This search covers 10 crystals of space group Pm that contain platinum. The goal is a net spin moment per atom of 0.9 μB within 0.1 μB, and candidates are calculated one after another using PBEsol in Quantum ESPRESSO.

Previous calculations provide the density of states near the Fermi level for every candidate:

| candidate | DOS within 0.2 eV of the Fermi level (states/eV per atom) |
|---|---|
| CoPtRu2Si4 | 0.3 |
| V2CoPtSi4 | 0.5 |
| CoPtSi | 0.8 |
| CoPt5Si2Ge | 0.5 |
| Al5CoCuPt2Ir | 0.3 |
| Co3Ni3Pt2 | 1.1 |
| Fe2NiPtB4 | 0.4 |
| Co2Pd5Pt | 1.1 |
| NiPt2RuSi4 | 0.4 |
| MnFe3NiPt | 1.2 |

In earlier results for crystals of space group Pm that contain platinum, candidates with a higher density of states near the Fermi level mostly showed a larger net spin moment per atom. That trend guides the selection here. Run 1: Fe2NiPtB4, giving 0.0 μB. Since the value is too low, the next choice is Co3Ni3Pt2, whose density of states near the Fermi level of 1.1 states/eV per atom is higher. It yields 1.0 μB. This crystal meets the target of 0.9 μB within the tolerance, so it is the one we were looking for, found after two runs.